This page records a search for the pressure that brings the band gap of Ge5SnN8 (R-3m) to 1.665 eV (tolerance 0.010 eV), using LDA in GPAW. I have 0, 2, 4 and 8 GPa to choose from when setting up runs, and nothing in between.

Starting at 0 GPa, I get 1.511 eV. The next run uses 4 GPa and gives 1.662 eV. I chose it because the first run, made at the extreme setting, gave a result that was too low, so only settings on one side were left. That is within the tolerance, so the search ends here.